# Which biaxial strain in the (0001) plane gives Li2TaNbO6 (R-3) the wanted band gap

Runs with PBE in VASP 6.6.1 determine at which biaxial strain in the (0001) plane the band gap of Li2TaNbO6 (R-3) equals 2.91 eV, within 0.01 eV. All calculations use structures relaxed beforehand with PBEsol. Our setup supports runs at -2.4, -1.2, 0, +1.2 and +2.4 % only.

The first run, at 0 %, gives 2.89 eV. The first result falls short of the target, but one point does not fix the direction. A run at −1.2 % gives 2.91 eV. The result matches the target of 2.91 eV within the tolerance, and the search stops after two runs.